### AlNi2W (Heusler): adjusting pressure to reach a chosen maximum zone-centre phonon frequency without LO shift

We want to find the pressure at which the maximum zone-centre phonon frequency without LO shift of AlNi2W (Heusler) reaches 344.3 cm⁻¹, within 2.0 cm⁻¹. To answer this, we run calculations with PET-OMAD-S in UPET 0.3.1. The calculations are possible at 0, 4, 8, 12 and 16 GPa and at no other setting.

At 0 GPa, our first run yields 302.7 cm⁻¹. I start at one end of the range, and the result falls short. This leaves settings on one side only. With 8 GPa, the value becomes 324.3 cm⁻¹. We fit a straight line to the last two runs and find the target at roughly 15.4 GPa. Running at 16 GPa, the nearest available setting, gives 343.6 cm⁻¹. Since the value is within the tolerance, the search ends.